We want to know at which biaxial strain in the (001) plane the minimum direct gap of KLaTi2O6 (P4/mmm) comes to 1.99 eV, allowing a deviation of 0.01 eV. Calculations with LDA in PySCF give the answer. Note the two steps: the structures were relaxed with PBEsol, and the properties were calculated afterwards with a different method. The set of allowed settings is limited to -2.4, -1.2, 0, +1.2 and +2.4 %.

The search begins with a run at 0 %, which gives 1.96 eV. The result lies too low. One point alone does not show the trend, so we add a run at +1.2 %, which yields 1.92 eV. Following a straight line through the last two points, the target should lie near -0.9 %. So the next run is at -1.2 %, the closest setting, and gives 1.99 eV. This is within the tolerance, so the search ends after three runs.